The question was at which biaxial strain in the (10-10) plane the minimum direct gap of GaN (wurtzite) reached 1.53 eV, within 0.03 eV. I answered it with calculations using PBEsol in the unnamed code. I was limited to runs at 0, +1, +2 and +3 %, so no intermediate settings were tried.

Starting at 0 %, I got 1.88 eV. The result from the first run, made at an end setting, was too high. Because no setting existed past that end, the search could only continue in one direction, and +1 % gave 1.71 eV. A linear estimate from the previous two points gave about +2.1 %. I ran the nearest available setting, +2 %, which gave 1.54 eV. The result was within the tolerance, which ended the search after three runs.